## Searching crystals of space group Pnma for a target Young's modulus

We search 10 crystals of space group Pnma for a Young's modulus of 32.7 GPa within 3.0 GPa, computing one candidate at a time with PBEsol in VASP.

The table below lists the mean nearest-neighbour distance of each candidate, taken from earlier calculations.

<table>
<tr><th>candidate</th><th>mean nearest-neighbour distance (Å)</th></tr>
<tr><td>Sr2Sn</td><td>3.346</td></tr>
<tr><td>Sr2Ge</td><td>3.177</td></tr>
<tr><td>CsBaBr3</td><td>3.254</td></tr>
<tr><td>LaLuSe3</td><td>2.782</td></tr>
<tr><td>MgH2</td><td>1.987</td></tr>
<tr><td>BaCl2</td><td>3.079</td></tr>
<tr><td>PdSi</td><td>2.430</td></tr>
<tr><td>Sr2Pb</td><td>3.376</td></tr>
<tr><td>PbBr2</td><td>2.976</td></tr>
<tr><td>Sr2Si</td><td>3.167</td></tr>
</table>

We pick candidates with a simple rule that holds for crystals of space group Pnma: a larger mean nearest-neighbour distance usually comes with a lower Young's modulus. You start with LaLuSe3, which gives 71.8 GPa. Since the value exceeds the target, Sr2Si comes next, with a larger mean nearest-neighbour distance of 3.167 Å. It gives 45.9 GPa. A straight line through the last two results puts the target at a mean nearest-neighbour distance of about 3.363 Å. Of the candidates left, Sr2Pb comes nearest with 3.376 Å, and it gives 33.2 GPa. The value is close enough to 32.7 GPa, so this crystal is the answer.